The task is to find the biaxial strain in the (010) plane at which the density of Nb7MoN8 (Pmm2) reaches 8.51 g/cm³, within 0.01 g/cm³. This is determined by calculations with PBEsol in VASP 6.6.1. Only the settings 0, +0.8, +1.6 and +2.4 % can be run.

The search starts at 0 %, with a result of 8.61 g/cm³. The last value is too high. Because stretching a crystal usually lowers its density, the search moves to +0.8 %. The result there is 8.51 g/cm³. This meets the target of 8.51 g/cm³ within the tolerance, and the search stops here.